We have 13 films that contain gallium. We look for one with an ionisation energy of 5.863 eV, within 0.060 eV. Each candidate is calculated separately with PBE+D3(BJ), using CP2K. All structures were first relaxed. This was done with PBEsol. Start with what is known. Earlier calculations give the following band gaps for the candidates.

```
candidate           crystal structure    film  band gap (eV)
AlGaO3(11-20)                     R3c   9.8 Å           2.26
AlGa4AsP4(100)                   Imm2   3.9 Å           1.78
Al2Ga2InSb5(11-20)                R3m   8.8 Å           0.67
AlGaInP3(010)                    Imm2   9.9 Å           0.95
GaIn2N3(11-20)                   P3m1   6.8 Å           0.77
Ga2InN3(100)                   Cmc2_1   5.0 Å           1.17
LuGaO3(001)                      C2/m  11.9 Å           1.68
GaAlN2(11-20)                    P3m1   9.4 Å           2.40
Ga3NO3(0001)                   P6_3/m   7.8 Å           0.76
GaP(110)                  zinc blende   9.6 Å           0.94
AgGaS2(110)                     I-42d   8.0 Å           1.81
LiGaS2(100)                    Pna2_1  13.1 Å           2.43
Ga3In2As4P(100)                 I-4m2   6.1 Å           0.22
```

For films that contain gallium, earlier results link the two properties: a larger band gap mostly comes with a higher ionisation energy. This tells us which candidate to try. For LuGaO3(001), the first candidate, we get 6.466 eV. This is too high. So we pick a crystal with a smaller band gap: AlGaInP3(010), with 0.95 eV. It gives 5.334 eV. A straight line through the last two results puts the target at a band gap of about 1.29 eV. Of the crystals left, Ga2InN3(100) comes nearest, with 1.17 eV. It gives 5.906 eV. This matches the target of 5.863 eV, so this crystal is the answer.